# Tuning the mean nearest-neighbour distance of FeSe (NiAs type) by biaxial strain in the (0001) plane

At which biaxial strain in the (0001) plane does the mean nearest-neighbour distance of FeSe (NiAs type) reach 2.5339 Å, within 0.0004 Å? I answer this question with calculations using PBE in GPAW. The available data are limited to the settings -1.5, -0.75, 0, +0.75 and +1.5 %.

The first run, at 0 %, gives 2.5329 Å.
The search has so far produced a value that is too low. As stretching a crystal usually moves its atoms apart, the setting to try next is +1.5 %. Its result is 2.5355 Å.
A linear estimate from the last two results places the target near +0.58 %. I therefore ran at +0.75 %, the closest setting available, which gives 2.5338 Å.
This lies within the tolerance of the target, so I end the search here, after three runs.

Every run mentioned above is listed in the next table, in the sequence in which I carried them out.

```
strain (%)  mean nearest-neighbour distance (Å)
0                                        2.5329
1.5                                      2.5355
0.75                                     2.5338
```